For YC2 (I4/mmm), which strain along [001] under uniaxial stress gives a product of resistivity and mean free path of 10.227 ×10⁻¹⁶ Ω m², within 0.010 ×10⁻¹⁶ Ω m²? We answer this with calculations in VASP, using PBEsol. A run may be requested at -3, -2, -1 and 0 %, but not at any other setting.

The first run, at 0 %, gives 10.281 ×10⁻¹⁶ Ω m². With the first setting already at the limit of the range and its result too high, every remaining candidate lies on one side. Next in line is -2 %, with a result of 10.187 ×10⁻¹⁶ Ω m².

The last two points, joined by a straight line, reach the target at about -1.1 %. The closest available setting, -1 %, gives 10.225 ×10⁻¹⁶ Ω m². The result falls within the tolerance, so no further runs are needed. In all, three runs were made.